# A crystal with a set ionisation energy among films with (10-11) faces

This search looks for an ionisation energy of 3.713 eV, within 0.100 eV, among 12 films with (10-11) faces, calculating one candidate at a time with PBEsol in GPAW.

From earlier calculations, the candidates have the following mean nearest-neighbour distances:

| candidate | crystal structure | film | mean nearest-neighbour distance (Å) |
|---|---|---|---|
| Ga2Se3(10-11) | R-3c | 8.0 Å | 2.4769 |
| MgGeO3(10-11) | R-3 | 8.2 Å | 1.8672 |
| BaCd2Sb2(10-11) | P-3m1 | 11.0 Å | 2.9301 |
| TiO2(10-11) | P3_121 | 3.9 Å | 1.8678 |
| CaCd2Sb2(10-11) | P-3m1 | 7.1 Å | 2.8426 |
| Y2TeO6(10-11) | R-3 | 19.5 Å | 1.9695 |
| B6As(10-11) | R-3m | 9.7 Å | 1.7684 |
| AlCoO3(10-11) | R-3 | 7.9 Å | 1.8163 |
| La2O3(10-11) | P-3m1 | 11.8 Å | 2.2788 |
| BaGe3(10-11) | P6_3/mmc | 3.8 Å | 2.7172 |
| Al2S3(10-11) | R-3c | 5.0 Å | 2.2440 |
| Lu2O3(10-11) | P-3m1 | 8.1 Å | 2.1880 |

Earlier results for films with (10-11) faces show that a larger mean nearest-neighbour distance mostly goes with a lower ionisation energy. This guides the choice. For AlCoO3(10-11), the first candidate, the ionisation energy comes out as 5.815 eV. This is too high, so the next candidate has a larger mean nearest-neighbour distance: Ga2Se3(10-11), at 2.4769 Å. It gives 5.771 eV. Above the target. Next is BaCd2Sb2(10-11), whose mean nearest-neighbour distance is larger at 2.9301 Å, giving 3.802 eV. With this result, the crystal sought is found after three runs.